Finding the share of Si replaced by Ge that gives Si (C2/m) a chosen lattice parameter c

At what share of Si replaced by Ge is the lattice parameter c of Si (C2/m) equal to 6.4378 Å, within 0.0100 Å? PBEsol calculations in GPAW give the answer. The search is limited to 0, 37.5, 62.5, 75 and 100 %, as runs at other settings are not possible.

A run at 100 % yields 6.6145 Å. Starting at the extreme setting left a value that is too high. Every remaining setting lies on one side. The next run uses 62.5 % and gives 6.4984 Å. A linear estimate from the last two runs puts the target near 43 %. The closest setting, 37.5 %, gives 6.4383 Å. This is within the tolerance of the target, so the search ends.